This section looks at the maximum atomic spin moment of AlFe3 (Cu3Au type). We look for the share of Fe replaced by Pd where it equals 2.27 μB, within 0.01 μB. All runs use PBEsol in VASP. The runs are limited to 0, 4.17, 8.33 and 16.67 %.

We start at 8.33 %. The result is 2.34 μB. This is above the target. We cannot yet tell which way to move. A second run at 16.67 % gives 2.38 μB. The result moved away from the target. We turn around and run at 4.17 %. It gives 2.33 μB. The result moved toward the target but fell short. We take a further step, to 0 %, and get 2.27 μB. So the target of 2.27 μB is met within the tolerance. It took four runs.